One candidate at a time, LDA calculations in SIESTA give the effective electron mass of 14 crystals that contain tin until one reaches 0.508 mₑ, within 0.040 mₑ. Geometries were taken from r2SCAN+rVV10 relaxations done before these calculations. Below, the minimum direct gap of each candidate, taken from earlier calculations.

```
candidate         minimum direct gap (eV)
MgSnO2 (P4/nmm)                       1.7
SnPb3O6 (R3)                          2.0
SnBiSbTe4 (R-3m)                      0.4
Sr2GeSnF8 (P4mm)                      3.7
Sn8TeS7 (Cm)                          1.0
Sn8TeSe7 (Cm)                         0.9
MgSnS2 (P4/nmm)                       0.9
HfSnO3 (R-3)                          3.1
Ca2GeSnF8 (P4mm)                      3.7
PtSnS4 (C2/m)                         1.2
NbSn2BiO6 (R3)                        2.4
Si3SnO6 (R3)                          1.7
Mg2ZnSn3O6 (Pm)                       1.5
Ge3SnO6 (R3)                          3.1
```

Among crystals that contain tin, those with a larger minimum direct gap mostly have a larger effective electron mass, according to earlier results. The choice follows that.

The first candidate is SnBiSbTe4. Its effective electron mass comes out as 0.121 mₑ. Below target, so Mg2ZnSn3O6 is chosen for its larger minimum direct gap of 1.5 eV. It yields 0.509 mₑ. That matches 0.508 mₑ within the tolerance, so this is the crystal.